# Screening crystals that contain tin for a target mean nearest-neighbour distance

Which of 11 crystals that contain tin has a mean nearest-neighbour distance of 1.76 Å, within 0.02 Å? The mean nearest-neighbour distance is calculated with SevenNet-0 in SevenNet, one candidate at a time.

The table gives the known mean atomic mass of every candidate.

```
candidate	structure	mean atomic mass (u)
Hf3SnO8	Pmm2	65.18
SiGeSn2O8	P1	38.84
InNi3Sn3	Cm	92.43
SnPbO3	cubic perovskite	74.78
LaTaSn2O6	R-3	65.33
SnO2	Pbca	50.24
TaSn2BiO6	Pmm2	72.33
CdCu2SnO4	I4mm	52.78
GeSn2N4	R3m	52.30
CsRbSnCl6	F-43m	61.09
NiCuSn2	Pnnm	89.91
```

Guide for the choice: in earlier results for crystals that contain tin, the mean nearest-neighbour distance was mostly larger where the mean atomic mass was higher. SnPbO3 comes first and gives 2.23 Å. Too high, so next comes a crystal with a lower mean atomic mass: SnO2, at 50.24 u. It gives 2.08 Å. Above the target. Next is SiGeSn2O8, whose mean atomic mass is lower at 38.84 u, with a result of 1.77 Å. SiGeSn2O8 meets the target with 1.77 Å, after three runs.